### A wanted volume per atom among crystals that contain scandium

Which of these 13 crystals that contain scandium has a volume per atom of 10.34 Å³, within 0.50 Å³? I calculate the volume per atom one candidate at a time, with r2SCAN in VASP. Known mean atomic mass for all candidates:

| candidate | mean atomic mass (u) |
|---|---|
| ScInP2 (P4/mmm) | 55 |
| YSc2AlN4 (P2/m) | 33 |
| LaScP2 (P4/mmm) | 61 |
| Sc2SnPbO6 (P4/mmm) | 51 |
| Sc2ZnGeO6 (P4/mmm) | 32 |
| Sc2NbPb4BiO12 (Pmm2) | 71 |
| ScHf2Nb (Pmm2) | 124 |
| LaLu5Sc2O12 (Cm) | 65 |
| ScCuSe2 (I-42d) | 67 |
| ScAlGa2N4 (P3m1) | 33 |
| YSc4InN6 (Cm) | 39 |
| LaSc4InN6 (C2/m) | 43 |
| Sc3Hf (P-6m2) | 78 |

Earlier results for crystals that contain scandium show that those with a higher mean atomic mass mostly have a larger volume per atom. I use this to choose candidates.

Starting with ScCuSe2: 24.27 Å³. That is above the target. Next is Sc2ZnGeO6, with a lower mean atomic mass of 32 u. Result: 10.55 Å³. This crystal fits, which ends the search.